# Screening crystals of 5 elements for a target band gap

Among 9 crystals of 5 elements, we look for a band gap of 0.48 eV, allowing 0.05 eV. Candidates are calculated one after another with evGW0@r2SCAN in VASP 6.6.1. The geometries used here come from earlier relaxations with r2SCAN. We list the known mean atomic mass for each candidate here.

```
candidate            mean atomic mass (u)
ZnAg2SnSe3S (Cm)                    83.60
GaAgHg2Se3S (Cm)                   105.97
ZnAu2SnSe3S (Cm)                   105.88
NaGaHg2Se3S (Cm)                    95.36
Cu2HgSiSe2S2 (Fmm2)                 72.23
Cu2HgSiSeS3 (Cm)                    66.36
Cu2HgSiSe3S (Cm)                    78.09
CaMgAlAgS4 (I-4)                    40.93
Al3B3SbP2N3 (P31m)                  28.26
```

Among crystals of 5 elements, a higher mean atomic mass has mostly gone with a smaller band gap in earlier results. We use this to pick candidates.

The first candidate is Al3B3SbP2N3, with a band gap of 1.67 eV. To bring the value down, the search moves to a higher mean atomic mass and takes Cu2HgSiSeS3 (66.36 u), which gives 1.06 eV. By a linear estimate the target lies at a mean atomic mass of about 102.59 u. ZnAu2SnSe3S (105.88 u) is the nearest candidate left and gives 0.51 eV. This crystal is the one we were looking for, and the search ends here after three runs.